Search among crystals that contain silicon for a target effective electron mass

Among 12 crystals that contain silicon, the search looks for an effective electron mass of 0.283 mₑ, allowing 0.006 mₑ. Each candidate is calculated separately with TPSS in VASP 6.6.1. The crystal structures were relaxed beforehand with PBEsol.

Each candidate has a band gap from earlier calculations. These are listed below.

| candidate | band gap (eV) |
|---|---|
| MgSiO3 (C2/m) | 4.700 |
| Si3Sn2C5 (R3m) | 0.624 |
| Si2SnN4 (P2_1/m) | 2.297 |
| Si2GeSnO8 (Cmm2) | 2.609 |
| MgZnSi2N4 (Pc) | 3.517 |
| Mg2SiSnN4 (I-4) | 2.141 |
| Si3Ge (P3m1) | 0.438 |
| Si6Ge (R3m) | 0.553 |
| Mg2Zn2SiGeO8 (Cm) | 2.300 |
| Si4GeSnN8 (Pm) | 2.842 |
| Si2SnPbO8 (Pm) | 0.960 |
| HfSi2SnO8 (Pm) | 2.518 |

Among crystals that contain silicon, a larger band gap has mostly gone with a larger effective electron mass in earlier results. The search uses this as a guide. The search starts with Si6Ge, which gives 0.262 mₑ. Since the value is below the target, the search moves to a larger band gap. Si2SnPbO8, at 0.960 eV, yields 0.286 mₑ. This crystal is the one sought, and the search stops after two runs.